### Finding the strain along [010] under uniaxial stress that gives Ta6Mo (C2/m) its wanted density

The task: find the strain along [010] under uniaxial stress that gives Ta6Mo (C2/m) a density of 15.80 g/cm³, within 0.01 g/cm³. We use EAM in LAMMPS. The available runs use 0, +1, +2 and +3 %, and nothing lies in between.

Starting at +2 %, we find 15.83 g/cm³. At this point the value is too high. The next run uses +3 %, because stretching a crystal usually lowers its density, and it gives 15.79 g/cm³. This lies within the tolerance, so the search stops after two runs.